At which biaxial strain in the (100) plane does the band gap of HfSnO4 (Pmma) reach 2.66 eV, within 0.03 eV? To answer this, we ran PBEsol calculations in SIESTA. We only have calculations at -4.5, -3, -1.5 and 0 %, so those are the settings to choose from.

At -3 %, the first result is 2.89 eV. The target is lower than that, but one point isn't enough to know which way to go. A run at -4.5 % gives 2.99 eV. From the last two runs, a linear estimate gives roughly +0.4 %. The next run is at 0 %, the nearest available, and gives 2.60 eV. The target lies between the results at -3 % and 0 %, so the next run is at -1.5 %, in between. It gives 2.76 eV. The search ends without a match. The target of 2.66 eV falls between the results for -1.5 % and 0 %, two neighbouring settings, and neither comes close enough. The nearest is 0 % at 2.60 eV, and a linear estimate puts the target at about -0.6 %.